Target: maximum zone-centre vibration frequency of MgO (rock salt) equal to 456 cm⁻¹ within 5 cm⁻¹, varying share of Mg replaced by Zn. Method PBE, code Quantum ESPRESSO 7.5. There are no runs outside 0, 25, 50, 75 and 100 %, so intermediate settings cannot be checked.

At 0 % the result is 531 cm⁻¹. Too high at the extreme setting means the remaining settings are all on one side. The next run uses 25 % and returns 503 cm⁻¹.

A straight-line estimate through the last two runs gives about 67 %. Running the nearest setting, 75 %, yields 455 cm⁻¹. This meets the target within the tolerance. Total: three runs.